## Finding the share of Sr replaced by Ca that gives Sr2InPd2 (C2/c) a target lattice parameter c

Here we search for the share of Sr replaced by Ca that brings the lattice parameter c of Sr2InPd2 (C2/c) to 8.220 Å within 0.010 Å, using r2SCAN in VASP. We can only run the calculation at the following settings: 0, 25, 50, 75 and 100 %.

The starting run at 25 % comes out at 8.322 Å.
That is too high, and from a single run we cannot tell which way to go. A second run at 75 % gives 8.221 Å.
This matches the target of 8.220 Å within the tolerance, so the search stops after two runs.